Band gap of ZrSeS (P-3m1) as a function of number of layers

Runs in GPAW 26.7.0 with PBE+D3(BJ) are used to find the number of layers at which the band gap of ZrSeS (P-3m1) comes to 0.462 eV, to within 0.005 eV. Calculations are limited to 1, 2, 3 and 4 layers.

The first run, at 2 layers, gives 0.539 eV.

That is too high, and one run does not show which way to go. A second run at 4 layers gives 0.464 eV. That meets the target of 0.462 eV within the tolerance, so no further runs are needed.